Adjusting the pressure to reach a required lattice parameter a of SnPb (I-4m2)

The question is at which pressure the lattice parameter a of SnPb (I-4m2) reaches 6.075 Å, within 0.009 Å. This is answered by calculations with PBE in GPAW. Runs can only be performed at the following settings: 0, 1, 2 and 4 GPa.

The initial run was done at 0 GPa and yields 6.096 Å.

The value so far is too high. Since pressure usually shortens the lattice parameters, the next run uses 2 GPa, which gives 6.010 Å.

Since the target falls between the values obtained at 0 GPa and 2 GPa, a run at 1 GPa was made, giving 6.050 Å.

No setting was found that meets the tolerance. The target of 6.075 Å lies between the results for the neighbouring settings 0 GPa and 1 GPa, but neither result falls within tolerance. The closest is 0 GPa, with 6.096 Å. A straight line between the two results reaches the target at about 0.5 GPa.